## Finding the biaxial strain in the (100) plane that gives ScTaGe2Pb2 (C2) the wanted mean nearest-neighbour distance

Using CP2K with PBE, I searched for the biaxial strain in the (100) plane at which the mean nearest-neighbour distance of ScTaGe2Pb2 (C2) comes to 2.9066 Å, within 0.0020 Å. Calculations were possible at 0, +1.5, +3 and +4.5 %, and at no other settings.

Starting point 0 %, result 2.8655 Å. The value so far is too low. Since stretching a crystal usually moves its atoms apart, the next run goes to +1.5 %, which gives 2.8794 Å.

A linear estimate gives about +4.4 %. The closest available setting is +4.5 %, with 2.9054 Å. That meets the target of 2.9066 Å within the tolerance. The search is finished.